Screening crystals with the Heusler structure by lattice parameter a

Which of 9 crystals with the Heusler structure had a lattice parameter a of 5.9193 Å, within 0.0200 Å? We calculated one candidate after another with PET-OMAD-S in UPET.

Below is the mean atomic mass of each candidate, which was known before the search.

| candidate | mean atomic mass (u) |
|---|---|
| Li2AgAu | 79.68 |
| AlNi2W | 82.05 |
| TaWMo2 | 139.17 |
| LuInAu2 | 170.93 |
| RuWSi2 | 85.27 |
| LiTiRh2 | 65.16 |
| ScGaAg2 | 82.60 |
| LiTa2Mo | 116.20 |
| LiCdAg2 | 83.77 |

Earlier results for crystals with the Heusler structure showed that those with a higher mean atomic mass mostly had a larger lattice parameter a, and this guided the choice.

The lattice parameter a of TaWMo2, the first candidate, was 6.3330 Å.

The result was above the target, so RuWSi2 came next, at a lower mean atomic mass of 85.27 u. It gave 5.9519 Å.

A linear estimate from the last two results gave a mean atomic mass of about 80.66 u. The closest remaining candidate was Li2AgAu (79.68 u), which gave 6.1540 Å.

For Li2AgAu, the value went the wrong way, which showed that the mean atomic mass was not the only factor. We carried on. Since the result was too high, we chose LiTiRh2, with a lower mean atomic mass of 65.16 u. It gave 5.9277 Å.

It met the target of 5.9193 Å, so no further crystals were examined.